The aim is to find the biaxial strain in the (0001) plane at which V2CoNiSi8 (R3m) has a mean nearest-neighbour distance of 2.363 Å, to within 0.001 Å. Each run uses rev-vdW-DF2 in CP2K 2026.2. Calculations are available only at -1, 0, +1 and +2 %.

A first calculation at 0 % yields 2.356 Å.

It is established that stretching a crystal usually moves its atoms apart. With the value so far too low, the search continues at +2 %. The result is 2.368 Å.

A straight line through the last two runs reaches the target at about +1.2 %. The nearest available setting is +1 %, which gives 2.363 Å.

This meets the tolerance. The search is complete.